Which of 12 crystals that contain calcium has a band gap of 0.8 eV, within 0.2 eV? We calculate the band gap of one candidate at a time with EV93 in VASP 6.6.1. A prior relaxation with r2SCAN fixes the crystal structures used here. For each candidate, the table lists the mean atomic mass, which is known beforehand.

```json
[
  {"candidate": "BaSrCa2Nb2O9", "structure": "P-3m1", "mean atomic mass (u)": 42.33},
  {"candidate": "Ca8BiAs3O2", "structure": "Amm2", "mean atomic mass (u)": 56.17},
  {"candidate": "Ca8Bi3AsO2", "structure": "Amm2", "mean atomic mass (u)": 75.32},
  {"candidate": "Ca4Cl5F3", "structure": "Pm", "mean atomic mass (u)": 32.88},
  {"candidate": "Ca4As2O", "structure": "I4/mmm", "mean atomic mass (u)": 46.59},
  {"candidate": "Ca4Bi2O", "structure": "I4/mmm", "mean atomic mass (u)": 84.90},
  {"candidate": "SrCa3Nb2O9", "structure": "P-3m1", "mean atomic mass (u)": 35.84},
  {"candidate": "Ba2SrCaNb2O9", "structure": "P-3m1", "mean atomic mass (u)": 48.81},
  {"candidate": "Ca4BiAsO", "structure": "Cmcm", "mean atomic mass (u)": 65.74},
  {"candidate": "CaF2", "structure": "Pnma", "mean atomic mass (u)": 26.02},
  {"candidate": "CaLa2SiO6", "structure": "R-3", "mean atomic mass (u)": 44.20},
  {"candidate": "Ca3Ta2O8", "structure": "R-3m", "mean atomic mass (u)": 46.93}
]
```

For crystals that contain calcium, earlier results link the two properties in opposite directions: where the mean atomic mass is higher, the band gap is mostly smaller. That pattern steers the search.

Ca8BiAs3O2 goes first, with a band gap of 1.3 eV.

Since the value lies above the target, we choose Ca4BiAsO for its higher mean atomic mass, 65.74 u. Its result is 1.1 eV.

A linear estimate places the target at a mean atomic mass of about 80.09 u. The candidate nearest to that is Ca8Bi3AsO2, at 75.32 u, and it gives 1.1 eV.

Too high. We turn to Ca4Bi2O, whose mean atomic mass is higher at 84.90 u, and obtain 0.9 eV.

The result meets the target of 0.8 eV, so this crystal is the answer.